**Picking out a crystal of wanted degree of spin polarisation near the Fermi level from crystals that contain copper**

Using GPAW 26.7.0 with PBEsol, we calculate the degree of spin polarisation near the Fermi level of 15 crystals that contain copper one at a time, until one reaches 67.3 % within 3.0 %. Known values of the mean nearest-neighbour distance, taken from earlier calculations, are given for all candidates in the table.

| candidate | mean nearest-neighbour distance (Å) |
|---|---|
| Co2NiCu (Cm) | 2.435 |
| NiCu (Pmmn) | 2.458 |
| CoCuRhIr (P3m1) | 2.565 |
| AlCoNiCu (P4mm) | 2.440 |
| BaTiCuH6 (F-43m) | 1.948 |
| Sr2CuWO6 (Fm-3m) | 2.100 |
| ScVCu2 (P4/mmm) | 2.616 |
| TiVCu3Pb3 (P4mm) | 2.707 |
| CoNiCuSn (F-43m) | 2.553 |
| Co5CuPt2 (P3m1) | 2.496 |
| FeCo3Cu3Mo (P-4m2) | 2.501 |
| Ti2CoCu (P4mm) | 2.521 |
| NbFeCo3Cu3 (P-4m2) | 2.504 |
| NiCu (P4/nmm) | 2.454 |
| NiCuPt (P3m1) | 2.517 |

The choice is guided by earlier results for crystals that contain copper: where the mean nearest-neighbour distance is larger, the degree of spin polarisation near the Fermi level is mostly lower.

Starting from NbFeCo3Cu3, the calculated degree of spin polarisation near the Fermi level is 62.2 %. With the result too low, we turn to NiCu (P4/nmm), which has a smaller mean nearest-neighbour distance (2.454 Å). Result: 54.3 %. Contrary to the rule of thumb, NiCu (P4/nmm) moved further from the target. Mean nearest-neighbour distance alone does not decide the outcome, and we carry on. With the result too low, we turn to Co2NiCu, which has a smaller mean nearest-neighbour distance (2.435 Å). Result: 69.2 %. With this result, the crystal that was looked for is found after three runs.